### On finding a specified effective electron mass among crystals of space group R3

One of 9 crystals of space group R3 is to be identified whose effective electron mass comes to 0.90 mₑ, within 0.06 mₑ. The candidates are calculated in turn with AM05 in VASP. Structural relaxation preceded the calculations and was carried out with PBE. The band gap of each candidate is known from earlier calculations and is listed in the following table.

| candidate | band gap (eV) |
|---|---|
| MgZnSiGeO6 | 3.398 |
| MgZnSi2O6 | 4.344 |
| LiV2HO6 | 2.165 |
| LaY2ScO6 | 4.292 |
| ZnCdGe2O6 | 1.823 |
| ZnCdSn2O6 | 1.097 |
| MgZnGe2O6 | 2.752 |
| LiNb2HO6 | 3.036 |
| ZnCdGeSnO6 | 1.508 |

Among crystals of space group R3, a larger band gap has mostly gone with a larger effective electron mass in earlier results, and the choice is made accordingly.

MgZnGe2O6 is calculated first and gives 0.27 mₑ. Since the value is too low, the search moves to a larger band gap and takes MgZnSiGeO6 (3.398 eV), which yields 0.33 mₑ. This is too low, so a crystal with a larger band gap is taken next: LaY2ScO6, with a band gap of 4.292 eV. It gives 0.92 mₑ. Since this crystal matches the target of 0.90 mₑ, the search concludes with it.